The biaxial strain in the (010) plane is varied until the density of HfSnO4 (P2/c) equals 7.26 g/cm³ to within 0.01 g/cm³. Each run is a calculation with SevenNet-l3i5 in SevenNet 0.13.0. Runs can be carried out at -3.6, -2.4, -1.2 and 0 % only.

A first calculation is carried out at −1.2 %. It gives 7.11 g/cm³.

The present value is too low. As stretching a crystal usually lowers its density, the appropriate next setting is −2.4 %. The calculation at this setting gives 7.18 g/cm³.

Fitting a straight line to the two most recent runs gives an estimate of about −3.8 %. The nearest setting that can be used is −3.6 %, where the result is 7.26 g/cm³.

This result is within the tolerance, and the search ends after three runs.